Density across crystals of space group P4mm

The question is which of 14 crystals of space group P4mm has a density of 16.495 g/cm³, within 0.200 g/cm³. I calculated the density for one candidate at a time, with PBE in the unnamed plane-wave code.

Each candidate's mean atomic mass is already available. I list them below.

| candidate | mean atomic mass (u) |
|---|---|
| In3Se | 106 |
| HfH5 | 31 |
| CdSe3S | 76 |
| K3OsAs | 76 |
| Nb3MoTe2 | 105 |
| Mn2Al2Cu | 45 |
| Sn4AsSe | 105 |
| HgGeSe3 | 102 |
| LaOs3 | 177 |
| LiBC3 | 11 |
| LiBeS3 | 22 |
| S | 32 |
| Ge3Sn2 | 91 |
| Si5Ge2 | 41 |

Earlier results tell us something about crystals of space group P4mm. When the mean atomic mass is higher, the density is mostly higher too. I relied on that.

The first candidate is LiBeS3. Its density comes out as 2.080 g/cm³. The value is too low. Next came LaOs3, with a higher mean atomic mass of 177 u. That gives 16.521 g/cm³. That matches the target of 16.495 g/cm³. The search ends with this crystal, after two runs.